Here is how I searched the 11 films with (11-20) faces for one with an electron affinity of 4.16 eV, to within 0.08 eV. Each electron affinity was calculated separately with PBE in CP2K.

Each candidate's band gap was already available from earlier calculations, and the table below lists them.

```
candidate          crystal structure             film  band gap (eV)
Y2SO2(11-20)                   P-3m1            7.6 Å           2.57
Zn2TeSe(11-20)                  P3m1            6.3 Å           2.06
Zn2Cd2HgS5(11-20)                R3m            6.1 Å           1.70
Zr2Rh2BiSb(11-20)                R3m            9.0 Å           0.23
SnPbSeS(11-20)                   R3m            8.5 Å           1.06
AlBN2(11-20)                    P3m1            7.1 Å           2.54
Si3SnC4(11-20)                   R3m            6.4 Å           0.45
MgCd2O3(11-20)                  P3m1            8.7 Å           0.92
MgScGaO4(11-20)                  R3m            8.3 Å           3.03
AlInTeC(11-20)                   R3m            7.2 Å           0.67
Ge3Sn(11-20)                     R3m  8.5 Å, H-capped           0.66
```

Since earlier results for films with (11-20) faces show that a larger band gap mostly comes with a smaller electron affinity, I let this guide the choice. For MgScGaO4(11-20), the first one I calculated, the result was 2.81 eV. Being too low, the result pointed to a crystal with a smaller band gap. That was Zn2Cd2HgS5(11-20), at 1.70 eV, with a result of 4.11 eV. That matches 4.16 eV, so this crystal is the one the search was after.